I looked for the biaxial strain in the (001) plane at which the minimum optical phonon frequency of Ti2ZnPd (P4/mmm) hits 104.6 cm⁻¹ (tolerance 0.9 cm⁻¹), using PBEsol in the unnamed plane-wave code. Runs are only available at -3, -2, -1 and 0 %.

The first run, at -3 %, gives 99.4 cm⁻¹.
The value from the first run, at the edge of the available settings, is too low. That leaves one direction only, and -2 % gives 104.4 cm⁻¹.
This is within the tolerance, and the search is done.